# A wanted band gap within a set of films that contain nitrogen

Here we search 9 films that contain nitrogen for a band gap of 1.287 eV within 0.100 eV. We run r2SCAN calculations in VASP, one candidate after the other. Earlier calculations provide the mean nearest-neighbour distance for all candidates, listed here.

```
candidate	crystal structure	film	mean nearest-neighbour distance (Å)
AlN(110)	zinc blende	7.8 Å	1.8360
Ti2VN3(001)	I4/mmm	18.8 Å	2.0455
Sc3AlInN5(010)	Imm2	9.0 Å	2.1627
InAlN2(11-20)	P3m1	6.6 Å	1.9264
Al2PN(100)	P-4m2	12.4 Å	2.0391
YN(001)	rock salt	12.1 Å	2.3742
Ti3CN2(100)	C2/m	13.5 Å	2.0640
ZnSiN2(100)	Pna2_1	7.9 Å	1.7426
Nb2CN(100)	Imm2	6.0 Å	2.1072
```

For films that contain nitrogen, earlier results give a useful rule: the mean nearest-neighbour distance and the band gap mostly move in opposite directions, so a larger mean nearest-neighbour distance points to a smaller band gap. We let this guide the search.

1. For Al2PN(100), our first candidate, the calculation gives 0.972 eV.
2. To bring the result up, we pick a crystal with a smaller mean nearest-neighbour distance, namely AlN(110) at 1.8360 Å. The calculation gives 2.842 eV.
3. The result is above the target, so the next candidate should have a larger mean nearest-neighbour distance. We take InAlN2(11-20), whose mean nearest-neighbour distance is 1.9264 Å, and get 1.223 eV.

That is within the tolerance, so this crystal is the one we wanted.